We want to find, among 13 crystals that contain molybdenum, a crystal with a bulk modulus of 32.43 GPa, allowing 3.00 GPa either way. The bulk modulus is calculated for one candidate after another with PET-MAD-S 1.6+D3(BJ) in UPET.

Here is the volume per atom for each candidate, as found in earlier calculations.

| candidate | volume per atom (Å³) |
|---|---|
| Mo4Te2Se3S3 (Pm) | 20.7 |
| MoTeSe (P-6m2) | 22.9 |
| Mo4Te3S5 (Pm) | 20.7 |
| V2MoSiO10 (P-4) | 12.1 |
| NaLiHfMoO6 (R3) | 11.4 |
| WMoTe2Se2 (Pmn2_1) | 23.3 |
| WMoTe4 (P-6m2) | 25.7 |
| MoS2 (R3m) | 17.8 |
| Na2ZrMoO6 (R3) | 11.9 |
| Mo3Se2S4 (Cm) | 18.8 |
| TiMo3Se2S6 (Cm) | 18.7 |
| WMoO4 (Cm) | 11.6 |
| ZrHfMo4O16 (C2/m) | 14.6 |

Earlier results for crystals that contain molybdenum show that those with a larger volume per atom mostly have a lower bulk modulus. We can use this to guide our choice.

To begin, we take Mo4Te3S5, which gives 45.01 GPa. Too high. The next candidate should have a larger volume per atom, so we take MoTeSe, at 22.9 Å³, and get 37.52 GPa. A linear estimate from the last two results suggests a volume per atom of about 24.4 Å³. Among the crystals still left, WMoTe2Se2 is nearest, at 23.3 Å³. Its result is 40.07 GPa. The result for WMoTe2Se2 moved away from the target, against the rule of thumb. So the volume per atom is not all that counts, and we go on with the search. We are above the target, so we go to WMoTe4, whose volume per atom of 25.7 Å³ is larger. This gives 35.23 GPa. This lies within the tolerance, so the search ends with this crystal.